## Selecting from crystals that contain gallium by effective electron mass

We seek, among 12 crystals that contain gallium, a crystal whose effective electron mass is 0.138 mₑ to within 0.003 mₑ. Each candidate is calculated in turn using LDA in CP2K. Structural relaxation was carried out separately, with PBE+D3(BJ), prior to these calculations.

For each candidate, the minimum direct gap from earlier calculations is:

```
candidate           minimum direct gap (eV)
Ga2In2TeS3 (Cm)                         0.5
Ga3InSe3S (P3m1)                        0.5
GaInS2 (P-3m1)                          0.7
GaSe (P6_3mc)                           0.5
Ga3Se2S (Cm)                            0.7
GaInSeS (Pm)                            0.5
Ga3In5Se6S2 (P3m1)                      0.3
Al3Ga5Se6S2 (P3m1)                      0.8
ZnGa2S4 (R-3m)                          0.8
GaInS2 (P6_3mc)                         0.7
GaInSeS (R3m)                           0.5
Al3GaB4N8 (Pmm2)                        2.4
```

In earlier results for crystals that contain gallium, crystals with a larger minimum direct gap mostly have a larger effective electron mass. This rule, which applies to crystals that contain gallium, directs the search. The first run concerns GaInSeS (Pm) and gives 0.091 mₑ. The result is below target, so a larger minimum direct gap is called for. GaInS2 (P-3m1) has 0.7 eV and comes out at 0.139 mₑ. The search therefore ends with this crystal.